Target: a density of 6.7 g/cm³ ± 0.3 g/cm³, sought among 15 crystals of space group F-43m. Each candidate is a separate PBE calculation in SIESTA.

The candidates and their previously known mean atomic mass are listed here.

```json
[
  {"candidate": "TlO4F", "mean atomic mass (u)": 47.9},
  {"candidate": "LaCdCuAu", "mean atomic mass (u)": 128.0},
  {"candidate": "TaTeS", "mean atomic mass (u)": 113.5},
  {"candidate": "Be4GaRe", "mean atomic mass (u)": 48.7},
  {"candidate": "LiMgPtSn", "mean atomic mass (u)": 86.3},
  {"candidate": "K2InTl", "mean atomic mass (u)": 99.3},
  {"candidate": "YTaMo4", "mean atomic mass (u)": 108.9},
  {"candidate": "MnCoNiPb", "mean atomic mass (u)": 94.9},
  {"candidate": "BaNbCrPbO6", "mean atomic mass (u)": 58.5},
  {"candidate": "MgZnAl4O8", "mean atomic mass (u)": 23.3},
  {"candidate": "LiCd2Ge", "mean atomic mass (u)": 76.1},
  {"candidate": "TaWMo2", "mean atomic mass (u)": 139.2},
  {"candidate": "BaSrZrPbO6", "mean atomic mass (u)": 61.9},
  {"candidate": "MgZnO2", "mean atomic mass (u)": 30.4},
  {"candidate": "CaTaVO6", "mean atomic mass (u)": 40.9}
]
```

The choice was guided by earlier results for crystals of space group F-43m: where the mean atomic mass is higher, the density is mostly higher as well.

Starting with MnCoNiPb, the calculated density is 10.6 g/cm³.

To bring the value down, a candidate with a lower mean atomic mass is needed. TlO4F, whose mean atomic mass is 47.9 u, gives 4.7 g/cm³.

Draw a straight line through the last two results. It reaches the target near a mean atomic mass of 63.8 u. The closest remaining candidate is BaSrZrPbO6 (61.9 u), and it gives 6.6 g/cm³.

That matches 6.7 g/cm³ closely enough, so the search stops after three runs.